Here the candidates are 11 crystals that contain oxygen, and the target is a mean nearest-neighbour distance of 2.11 Å within 0.02 Å. We compute it with PBEsol in the unnamed plane-wave code for one crystal at a time.

For each candidate we already have the mean atomic mass, which is shown here.

```
candidate,structure,mean atomic mass (u)
Zn2SnO4,Pbam,44.78
ZrTi2Pb3O9,Cm,63.50
La4Y2O9,R3,58.50
Sr3Al2O6,I4/mmm,37.53
TiSi2GeO8,C2,25.39
LaNb2CuO7,I-4m2,45.48
YNbO4,P2/c,40.97
BaCa3Sb2O,I4mm,73.87
ZnCuSi2O6,Cm,28.11
La3ScTi2O9,P4/mmm,46.76
BaSrHfTiO6,Pmm2,54.73
```

In earlier work on crystals that contain oxygen, crystals with a higher mean atomic mass mostly had a larger mean nearest-neighbour distance. We rely on this trend, within crystals that contain oxygen, to pick the next candidate. The first calculation, for La4Y2O9, gives 2.33 Å. The value exceeds the target. Next is La3ScTi2O9, with a lower mean atomic mass, namely 46.76 u. The calculation gives 2.12 Å. This is within the tolerance: La3ScTi2O9, with 2.12 Å, is the crystal we were looking for.